### Data on Hf5SnN6 (C2/m): density versus biaxial strain in the (010) plane

Calculations with MACE-MPA-0 in MACE 0.3.16 were used to determine at which biaxial strain in the (010) plane the density of Hf5SnN6 (C2/m) comes to 12.671 g/cm³, within 0.030 g/cm³. Runs are available at -2.4, -1.2, 0, +1.2 and +2.4 % and at no other settings, which means the setting in question can only be one of these.

The first run, at -2.4 %, gives 12.835 g/cm³.

It is known that stretching a crystal usually lowers its density. With the current value too high, this pointed the search toward 0 %, and the run there gave 12.508 g/cm³.

Drawing a straight line through the two most recent points puts the target at roughly -1.2 %, and the run at -1.2 %, the nearest available setting, yields 12.669 g/cm³.

This satisfies the tolerance, and the search is complete.

The following table gathers these runs, ordered as they were performed.

| strain (%) | density (g/cm³) |
|---|---|
| -2.4 | 12.835 |
| 0 | 12.508 |
| -1.2 | 12.669 |